## Volume per atom of ZnBeGe2N4 (I-4) as a function of pressure

At which pressure does the volume per atom of ZnBeGe2N4 (I-4) come to 10.154 Å³, within 0.010 Å³? Calculations with r2SCAN in the unnamed code give the answer. Results can be looked up for the settings 0, 1.5, 3 and 4.5 GPa, but not for any intermediate setting.

A first calculation at 0 GPa yields 10.235 Å³. We know that pressure lowers the volume per atom. With the value too high, the next run uses 3 GPa and gives 10.085 Å³.

From a linear estimate based on the last two runs, the target should lie at about 1.6 GPa. Running at 1.5 GPa, the closest available setting, gives 10.159 Å³. This meets the target within the tolerance. In total the search took three runs.

The following table gathers the runs discussed above and keeps the order in which they were made.

| pressure (GPa) | volume per atom (Å³) |
|---|---|
| 0 | 10.235 |
| 3 | 10.085 |
| 1.5 | 10.159 |